## Searching among sheets that contain cadmium for a wanted energy above the bulk

Using SevenNet-0+D3(BJ) in SevenNet 0.13.0, we calculate the energy above the bulk of 9 sheets that contain cadmium one by one until a value of 0.246 J/m², within 0.009 J/m², turns up. Earlier calculations give the following values of mean nearest-neighbour distance for the candidates:

```
candidate	form	mean nearest-neighbour distance (Å)
In2Cd2O5	single layer	2.2495
CdGeBr6	single layer	2.5558
CdPSe3	2 layers	2.3299
CdI2	single layer	3.0078
Cd2PCl	3 layers	2.5375
ZnCdBr4	single layer	2.6748
CdI2O6	single layer	1.9009
CdCl2	single layer	2.6645
ZnCdP2S6	2 layers	2.1491
```

The choice is guided by earlier results for sheets that contain cadmium, where a larger mean nearest-neighbour distance mostly went along with a lower energy above the bulk. For In2Cd2O5, the first crystal calculated, the energy above the bulk is 0.391 J/m². That result is too high, so a crystal with a larger mean nearest-neighbour distance comes next: Cd2PCl, whose mean nearest-neighbour distance is 2.5375 Å. It gives 0.247 J/m². The result is close enough to 0.246 J/m², so we have found the crystal we were after.